The search covers 13 films with (10-10) faces and seeks an electron affinity of 3.72 eV, within 0.08 eV. Each step is one LAK calculation in VASP. The geometries come from a prior relaxation with PBE.

Table: band gap for each candidate, from earlier calculations.

\begin{tabular}{lrrr}
\hline
candidate & crystal structure & film & band gap (eV) \\
\hline
LuF3(10-10) & P-3m1 & 13.4 Å & 7.437 \\
ZnS(10-10) & wurtzite & 10.0 Å & 3.017 \\
InSb(10-10) & wurtzite & 12.1 Å & 0.818 \\
AlN(10-10) & wurtzite & 8.1 Å & 3.007 \\
Mg3Te2Se(10-10) & – & 12 Å, Se at the surface & 3.138 \\
LiMgP(10-10) & P-62m & 22.7 Å & 0.912 \\
MgTe(10-10) & – & 12 Å, Te at the surface & 3.124 \\
SiC(10-10) & P6\_3mc & 10.7 Å, H-capped & 3.390 \\
GaN(10-10) & wurtzite & 11.2 Å & 1.997 \\
Na2LiF3(10-10) & P-3m1 & 11.0 Å & 5.865 \\
AlP(10-10) & wurtzite & 6.7 Å & 2.440 \\
Mg3Te2S(10-10) & – & 12 Å, S at the surface & 3.096 \\
Pb6SeS5(10-10) & P-3m1 & 7.4 Å & 1.345 \\
\hline
\end{tabular}

The choice uses a trend from earlier results for films with (10-10) faces: where the band gap is larger, the electron affinity is mostly smaller.

For LuF3(10-10), the first candidate, the electron affinity is 2.08 eV. Since the value is too low, the next candidate has a smaller band gap: Mg3Te2Se(10-10), with 3.138 eV. Result: 3.01 eV. To raise the result, the next crystal has a smaller band gap: Pb6SeS5(10-10), 1.345 eV, giving 3.98 eV. The last two results give a linear estimate of about 1.826 eV for the band gap. Among the rest, GaN(10-10) (1.997 eV) is nearest. It gives 3.95 eV. The value exceeds the target, so the choice moves to a larger band gap. AlN(10-10) (3.007 eV) gives 2.88 eV. By a straight line through the last two points, the target lies near a band gap of 2.214 eV. AlP(10-10), with 2.440 eV, comes closest and gives 3.69 eV. This matches the target of 3.72 eV, so this crystal is the one sought. The search ends after six runs.